Dependence of the mean nearest-neighbour distance of SnPb4Se5 (I4/mmm) on strain along [001] under uniaxial stress

We sought the strain along [001] under uniaxial stress at which the mean nearest-neighbour distance of SnPb4Se5 (I4/mmm) reaches 3.025 Å, within 0.003 Å, using PBE calculations in VASP 6.6.1. No setting other than -1.6, -0.8, 0, +0.8 and +1.6 % is accessible to the calculations.

The first run, at +1.6 %, gave 3.087 Å.
So far the result is too high. It is known that stretching a crystal usually moves its atoms apart. The search therefore moves to +0.8 %. There the value is 3.082 Å.
The last run approached the target but did not reach it. The next run, further along at 0 %, yielded 3.071 Å.
The last step went the right way but not far enough, so the next run was at -0.8 %, further on. It gave 3.050 Å.
A linear estimate from the last two runs places the target near -1.75 %. We used the nearest available setting, -1.6 %, and obtained 3.026 Å.
This meets the tolerance. In total, the search required five runs.

The runs described in this section are listed below in the order of execution.

\begin{tabular}{lr}
\hline
strain (\%) & mean nearest-neighbour distance (Å) \\
\hline
1.6 & 3.087 \\
0.8 & 3.082 \\
0 & 3.071 \\
-0.8 & 3.050 \\
-1.6 & 3.026 \\
\hline
\end{tabular}